Goal: find the pressure at which the mean nearest-neighbour distance of Ba2ZrTiO6 (P4/mmm) equals 2.137 Å to within 0.002 Å. Method: LDA calculations in VASP. The available settings are 0, 4, 8 and 16 GPa. Values between them cannot be run.

The first setting tried is 0 GPa, which gives 2.152 Å. The next run uses 8 GPa and gives 2.125 Å. This choice follows from two facts: the value so far is too high, and pressure usually brings the atoms closer together. A straight line through the last two runs reaches the target at about 4.4 GPa. The nearest available setting is 4 GPa, and it gives 2.138 Å. The result meets the target of 2.137 Å within the tolerance. The search stops here.